## Finding the share of Li replaced by Zn that gives Li (hcp) a target density

At which share of Li replaced by Zn does the density of Li (hcp) reach 4.23 g/cm³, within 0.30 g/cm³? We answer this with PBE calculations in VASP. Only 0, 16.7, 50, 83.3 and 100 % can be chosen as settings for a run.

At 100 %, the starting point, the result is 7.09 g/cm³.

With the first run at one end of the range giving too high a value, the search can only continue toward the other end. The next step is 83.3 %, which yields 6.33 g/cm³.

The linear estimate from the two latest results is about 37 %. The closest setting to that is 50 %, which gives 4.08 g/cm³.

Since this lies within the tolerance, we stop here.

All the runs above appear in the table below, in the order in which they were performed.

```
share replaced (%)  density (g/cm³)
100                            7.09
83.3                           6.33
50                             4.08
```